Which of 13 sheets that contain oxygen has a work function of 7.9 eV, within 0.1 eV? The work function is calculated for one candidate at a time with rev-vdW-DF2 in VASP.

For each candidate, the mean nearest-neighbour distance is already known from previous calculations:

```
candidate                     form  mean nearest-neighbour distance (Å)
NbFeSe2O2                 2 layers                               2.1362
CoO2           parallel, O over Co                               1.8674
TaMoO4                    2 layers                               2.0533
CuSn2O3               single layer                               2.1505
TiClO                 single layer                               2.1277
PdWO4                 single layer                               1.9487
In2O       turned 180°, In over In                               2.4346
CoI2O8                    2 layers                               1.8281
CuO2                      2 layers                               1.9342
TiBrO                     2 layers                               2.2147
IrO2         turned 180°, O over O                               2.0255
VClO                  single layer                               2.0831
FeClO                     2 layers                               2.0489
```

Previous work on sheets that contain oxygen shows that their mean nearest-neighbour distances and work functions mostly move in opposite directions, which guides the selection. We begin with In2O. Its work function comes out as 4.3 eV. This is too low, so a crystal with a smaller mean nearest-neighbour distance is next: IrO2, with 2.0255 Å. It gives 6.7 eV. The last value is too low. A smaller mean nearest-neighbour distance points to CoO2, at 1.8674 Å, which gives 7.9 eV. This result lies within the tolerance, which identifies the crystal being searched for.